### Finding the strain along [0001] under uniaxial stress that gives Zr2Hf2C3N (R3m) a chosen density

For Zr2Hf2C3N (R3m), we search for the strain along [0001] under uniaxial stress that gives a density of 10.06 g/cm³ within 0.01 g/cm³. The calculations use LDA in SIESTA. Only the settings 0, +1, +2 and +3 % are open to calculation.

The first run, at 0 %, gives 10.12 g/cm³. So far the result is too high, and stretching a crystal usually lowers its density. The search therefore continues with +2 % and obtains 10.01 g/cm³. A linear estimate from the last two runs places the target near +1.1 %. We run at +1 %, the closest setting available, and obtain 10.06 g/cm³. This lies within the tolerance of the target, so the search ends.